# A search for a given substitution energy among point defects in crystals that contain aluminium

The goal is a substitution energy of 1.141 eV, within 0.090 eV. There are 11 point defects in crystals that contain aluminium to choose from, and each is calculated with BEEF-vdW in VASP 6.6.1 only when needed.

Known from earlier calculations, the change in volume per atom of each candidate is given in the following table.

```
candidate  crystal structure                      defect  change in volume (%)
Ti3AlC                 Pm-3m  Nb-doped, cell of 40 atoms                 0.371
TiTaAl2               P4/mmm  Ga-doped, cell of 32 atoms                -0.117
Al                       fcc  Bi-doped, cell of 36 atoms                 3.565
AlNi7                  Fm-3m  Cd-doped, cell of 32 atoms                 2.015
MnAlCo2              Heusler  Ir-doped, cell of 32 atoms                 1.481
AlCo               CsCl type  Ge-doped, cell of 32 atoms                 0.192
MgAl2O4                 Cmcm   P-doped, cell of 70 atoms                 2.959
AlCo2Si2               P-3m1  As-doped, cell of 45 atoms                 0.690
TiAlCu2              Heusler  Ga-doped, cell of 32 atoms                -0.028
Al2Pt           antifluorite  Zn-doped, cell of 24 atoms                 0.204
NbAl5Ni2              I4/mmm  Co-doped, cell of 32 atoms                -0.256
```

To pick the next candidate, we use a trend seen in earlier results for point defects in crystals that contain aluminium: a larger change in volume per atom mostly comes with a higher substitution energy. The first candidate is Co-doped NbAl5Ni2, with a substitution energy of 0.067 eV. Too low. A larger change in volume per atom is needed, so Ge-doped AlCo (0.192 %) is next, giving 1.099 eV. This crystal matches the target of 1.141 eV within the tolerance, so it is the one we were looking for.